At which biaxial strain in the (100) plane does Li2SiO3 (Cmc2_1) reach a volume per atom of 9.202 Å³, within 0.020 Å³? We answer this with LDA calculations in the unnamed code. Only the settings -2.4, -1.6, -0.8 and 0 % are available for runs.

A first run at 0 % returns 9.346 Å³. So far the result is too high. Given that stretching a crystal usually gives it more volume, -0.8 % is the natural next step, and it gives 9.248 Å³.

That moved toward the target without reaching it. Further on, -2.4 % gives 9.061 Å³. Next comes -1.6 %, between -2.4 % and -0.8 %, where the target lies. It gives 9.153 Å³. Since 9.202 Å³ falls between the results for the neighbouring settings -1.6 % and -0.8 %, and neither is within the tolerance, the search stops here. The nearer result is that of -0.8 %, 9.248 Å³. A straight line between the two reaches the target at roughly -1.19 %.